We determine the biaxial strain in the (001) plane at which CeO2 (fluorite) attains a minimum direct gap of 2.290 eV to within 0.008 eV, using MS2 in VASP. Calculations are available only at -1.5, -0.75, 0, +0.75 and +1.5 %.

The search begins at −0.75 %, with a result of 2.258 eV. With the result below the target and only one point available, a run at −1.5 % tests the direction. It returns 2.286 eV. The search is complete after two runs, since this value matches the target within the tolerance.